This search goes through 13 crystals of two elements to find a density of 1.96 g/cm³ within 0.20 g/cm³. The calculations use MACE-MPA-0+D3(BJ) in MACE 0.3.16, one candidate at a time.

For all candidates, the mean atomic mass is known in advance, as listed below.

```
candidate             mean atomic mass (u)
MoS2 (P6_3/mmc)                      53.36
PbI2 (P3m1)                         153.67
SnS2 (P4_2/nmc)                      60.94
CaS (rock salt)                      36.07
ZnS (NiAs type)                      48.72
YN (rock salt)                       51.46
Ga2S3 (Cc)                           47.13
SnS2 (P6_3mc)                        60.94
SnC (P6_3mc)                         65.36
HfO2 (P4_2/mnm)                      70.16
AgCl (rock salt)                     71.66
Sc2O3 (R3m)                          27.58
Mg2Si (antifluorite)                 25.56
```

The choice of candidates is guided by earlier results for crystals of two elements. In these, the density is mostly higher when the mean atomic mass is higher.

Candidate 1 is AgCl. Its density is 5.64 g/cm³. Too high a result calls for a lower mean atomic mass. The candidate Mg2Si, at 25.56 u, gives 2.09 g/cm³. The crystal therefore meets the target. No further candidates were examined.